**The minimum direct gap as a selection criterion for crystals of space group Cc**

The task is to find, among 8 crystals of space group Cc, one with a minimum direct gap of 1.336 eV ± 0.100 eV. Candidates are calculated one after another with LDA in CP2K 2026.2. All calculations start from structures that were relaxed earlier with PBE.

The mean atomic mass of each candidate is already known and is listed below.

\begin{tabular}{lr}
\hline
candidate & mean atomic mass (u) \\
\hline
Ga2Te3 & 104.45 \\
SiO2 & 20.03 \\
Si2GeN4 & 26.40 \\
ZrTiN2O & 36.62 \\
Ga2Se3 & 75.27 \\
B3SbP2 & 36.02 \\
GaCuSeS & 61.08 \\
Ga2S3 & 47.13 \\
\hline
\end{tabular}

Earlier results for crystals of space group Cc show that those with a higher mean atomic mass mostly have a smaller minimum direct gap. This guides the choice of the next candidate. The first candidate is SiO2, with a minimum direct gap of 6.785 eV. The value is too high, so the search turns to a higher mean atomic mass: Ga2Se3, at 75.27 u, gives 0.758 eV. A linear estimate from the last two results places the target near a mean atomic mass of 69.97 u. The closest remaining candidate is GaCuSeS, with 61.08 u, which yields 0.172 eV. This runs against the rule of thumb: the result for GaCuSeS lies further from the target. The mean atomic mass is therefore not the only thing that matters, and the search proceeds. Since the value is too low, the next crystal should have a lower mean atomic mass. The choice is Ga2S3, at 47.13 u, and it yields 1.431 eV. That is within the tolerance, so this is the crystal the search was meant to find.